Among 11 crystals of space group P-3m1, a crystal with a maximum zone-centre phonon frequency without LO shift of 380 cm⁻¹, within 20 cm⁻¹, was sought. The maximum zone-centre phonon frequency without LO shift was calculated for one candidate at a time with r2SCAN+rVV10 in the unnamed plane-wave code.

Values of the volume per atom from earlier calculations are collected below for all candidates.

| candidate | volume per atom (Å³) |
|---|---|
| Ge2As2Te5 | 27.45 |
| Hf3NbS8 | 21.56 |
| PtSnTe4 | 28.07 |
| Zr2Hf3Se10 | 25.39 |
| Ga2CCl2 | 15.84 |
| Nb2SnS6 | 20.68 |
| AlGaCu2O4 | 10.30 |
| GeBi4Te7 | 33.47 |
| ScAlCu2O4 | 11.21 |
| Sc2Ge2Se5 | 23.33 |
| In2Ge2Te5 | 29.28 |

For crystals of space group P-3m1, earlier results indicate that the maximum zone-centre phonon frequency without LO shift tends to be lower when the volume per atom is larger. This was used to select the next candidate. The search starts with PtSnTe4, which gives 178 cm⁻¹. To raise the result, a candidate with a smaller volume per atom was selected: Hf3NbS8, with 21.56 Å³. It gives 344 cm⁻¹. A straight line through the last two points reaches the target at a volume per atom of about 20.15 Å³. Among the candidates not yet calculated, Nb2SnS6 (20.68 Å³) is closest and yields 391 cm⁻¹. With this result within the tolerance, the search is complete. It required three runs.